We seek the biaxial strain in the (010) plane at which WMoTe2SeS (Pmn2_1) has a density of 7.93 g/cm³. A deviation of 0.02 g/cm³ is accepted. The density is calculated with MACE-MPA-0+D3(BJ), using MACE 0.3.16. Runs are possible at 0, +1.2, +2.4 and +3.6 %, and at no other setting.

The first setting is 0 %. It gives 8.19 g/cm³.

So far the result is too high. It is known that stretching a crystal usually lowers its density. The search therefore moves to +1.2 %. The value there is 8.05 g/cm³.

Drawing a straight line through the last two points, we expect the target near +2.2 %. The run at +2.4 %, the nearest setting, gives 7.92 g/cm³.

This lies within the tolerance of the target, so the search ends.